Here is how I found the biaxial strain in the (100) plane at which ZrSi3O8 (Fmm2) has a volume per atom of 20.17 Å³, to within 0.05 Å³. All runs were done with r2SCAN in VASP. Runs are possible only at -1.5, 0, +1.5 and +3 %, so that is the set of settings to choose from.

My starting point was 0 %, and the result there was 20.47 Å³. Since the value was too high and stretching a crystal usually gives it more volume, the sensible next step was -1.5 %. It gave 20.16 Å³. Since this lies within the tolerance, the search was complete after two runs. An interpolation between the runs puts exactly 20.17 Å³ at around -1.45 %.